A target elastic constant C11 among crystals that contain nitrogen

The question is which of 10 crystals that contain nitrogen reaches an elastic constant C11 of 137.6 GPa, to within 10.0 GPa. Each candidate is calculated in turn using MACE-MPA-0 in MACE 0.3.16.

The table below lists the formation energy of every candidate, taken from earlier calculations.

<table>
<tr><th>candidate</th><th>structure</th><th>formation energy (eV/atom)</th></tr>
<tr><td>Nb2CrN3</td><td>I4/mmm</td><td>−0.755</td></tr>
<tr><td>Ta2MoN3</td><td>P-62m</td><td>−0.776</td></tr>
<tr><td>TaCrMo2N4</td><td>P3m1</td><td>−0.568</td></tr>
<tr><td>FeN</td><td>rock salt</td><td>0.213</td></tr>
<tr><td>Mn2N</td><td>P-31m</td><td>−0.366</td></tr>
<tr><td>ZrHfAlN3</td><td>P3m1</td><td>−1.470</td></tr>
<tr><td>Zr2HfTaN4</td><td>P4mm</td><td>−1.555</td></tr>
<tr><td>Ta3W3N4</td><td>P4mm</td><td>−0.657</td></tr>
<tr><td>TaNb3CN3</td><td>R3m</td><td>−0.870</td></tr>
<tr><td>HgSiPN</td><td>P3m1</td><td>0.092</td></tr>
</table>

Earlier results for crystals that contain nitrogen show that those with a higher formation energy mostly have a lower elastic constant C11. This was used to guide the choice of the next candidate. Zr2HfTaN4 is calculated first, with a result of 436.1 GPa. The result is above the target, so we choose a crystal with a higher formation energy, namely Mn2N (−0.366 eV/atom). It gives 208.8 GPa. A straight line through the last two results suggests a formation energy near 0.006 eV/atom. Of those remaining, HgSiPN (0.092 eV/atom) is closest, and it gives 133.2 GPa. This crystal meets the target within the tolerance, which ended the search after three runs.